## Screening crystals that contain aluminium by mean nearest-neighbour distance

To find a mean nearest-neighbour distance of 2.0893 Å, within 0.0100 Å, among 9 crystals that contain aluminium, we evaluate the candidates one at a time with rVV10 in VASP.

Each candidate's mean atomic mass is known in advance, as the following table shows.

```json
[
  {"candidate": "BaCaAlRuO6", "structure": "F-43m", "mean atomic mass (u)": 40},
  {"candidate": "AlB2P3", "structure": "P3m1", "mean atomic mass (u)": 24},
  {"candidate": "AlBP2", "structure": "P-6m2", "mean atomic mass (u)": 25},
  {"candidate": "AlBSeC", "structure": "P3m1", "mean atomic mass (u)": 32},
  {"candidate": "YAl3N4", "structure": "P-43m", "mean atomic mass (u)": 28},
  {"candidate": "Al4BiSb3", "structure": "I4mm", "mean atomic mass (u)": 85},
  {"candidate": "AlB2Sb3", "structure": "P3m1", "mean atomic mass (u)": 69},
  {"candidate": "Al2IN", "structure": "P-6m2", "mean atomic mass (u)": 49},
  {"candidate": "AlB2As3", "structure": "P3m1", "mean atomic mass (u)": 46}
]
```

The search draws on a trend among crystals that contain aluminium: in earlier results, those with a higher mean atomic mass mostly show a larger mean nearest-neighbour distance.

1. We begin with AlBP2 and obtain 2.1093 Å.
2. Since the value is too high, the search moves to AlB2P3, whose mean atomic mass is lower at 24 u. Its result is 2.0930 Å.

This crystal fits the target of 2.0893 Å, and the search concludes after two runs in total.